Here we ask which of 10 crystals of space group Cm comes within 0.10 km/s of a longitudinal speed of sound of 5.98 km/s. Calculations with PET-OMAD-S in UPET are run for one candidate after another. Here is the mean atomic mass of each candidate, known before the search begins.

```
candidate      mean atomic mass (u)
CaMgMo2N6                        34
Al3GaInSb5                       87
Mg6Cd2SeS7                       42
Ta3W3C5                         105
Al3Ga3Sb2As3P                    66
Al3GaB2N6                        21
Al3Ga3InN7                       36
Al3SbAsP                         51
Al4SbAs2P                        51
Si3GeSn2                         66
```

Among crystals of space group Cm, a higher mean atomic mass usually goes with a lower longitudinal speed of sound, according to earlier results. This helps us decide which candidate to try next.

1. The first candidate is Al3GaB2N6, and its longitudinal speed of sound comes out at 8.96 km/s.
2. The result is above the target. We therefore move to a higher mean atomic mass and try Al3Ga3Sb2As3P (66 u), which gives 4.89 km/s.
3. We are too low, which points to a crystal with a lower mean atomic mass. With 51 u, Al3SbAsP fits, and it gives 5.53 km/s.
4. Drawing a straight line through the last two results, we expect the target near a mean atomic mass of 40 u. The closest remaining candidate is Mg6Cd2SeS7, at 42 u, which gives 5.04 km/s.
5. The result for Mg6Cd2SeS7 moved away from the target, against the rule of thumb, so mean atomic mass is not all that matters. The search goes on. We are too low, which points to a crystal with a lower mean atomic mass. With 34 u, CaMgMo2N6 fits, and it gives 6.08 km/s.

That makes this crystal the one we wanted, and the search is done.